Finding the biaxial strain in the (11-20) plane that gives NbSi2C3 (P3m1) its target mean nearest-neighbour distance

We want the biaxial strain in the (11-20) plane at which the mean nearest-neighbour distance of NbSi2C3 (P3m1) comes to 1.8992 Å, give or take 0.0020 Å. Calculations with r2SCAN in VASP 6.6.1 should tell us. Keep in mind that the calculations can only be done at -3.6, -2.4, -1.2 and 0 %.

Our first run is at 0 %. It comes out at 1.9309 Å.

So far the result is too high. We know that stretching a crystal usually moves its atoms apart, so that points to -2.4 % as the next setting. It gives 1.8994 Å. Close enough to the target of 1.8992 Å, so we are done after two runs.